At which biaxial strain in the (110) plane does Fe4SbAs (P4mm) attain a mean nearest-neighbour distance of 2.432 Å, within a tolerance of 0.002 Å? Calculations with PBEsol in VASP are used to answer this. The set of admissible settings is restricted to -3.6, -2.4, -1.2 and 0 %.

The first run, at 0 %, gives 2.450 Å. The present value is too high. As stretching a crystal usually moves its atoms apart, the appropriate next setting is -2.4 %. The calculation at this setting gives 2.420 Å.

A straight line through the last two runs reaches the target at about -1.4 %. The nearest available setting is -1.2 %, which gives 2.433 Å. The result matches the target within the tolerance, and the workflow stops after three runs.